The aim here is to find the strain along [100] under uniaxial stress at which Ba3Ti2SnO9 (Cmmm) has a density of 6.534 g/cm³, within 0.008 g/cm³. The calculations use r2SCAN+D3(BJ)-ATM in the unnamed plane-wave code. We only have calculations at -2.4, -1.2, 0, +1.2 and +2.4 %, so those are the settings to choose from.

A first calculation at 0 % comes out at 6.508 g/cm³. So far the result is too low. We know that stretching a crystal usually lowers its density, so the search moves to -1.2 %. That run gives 6.550 g/cm³. This search has no setting that works. The target of 6.534 g/cm³ sits between the results for -1.2 % and 0 %, which are next to each other among the available settings, and neither is close enough. Of the two, -1.2 % comes nearest with 6.550 g/cm³. A linear interpolation gives about -0.7 % for the target.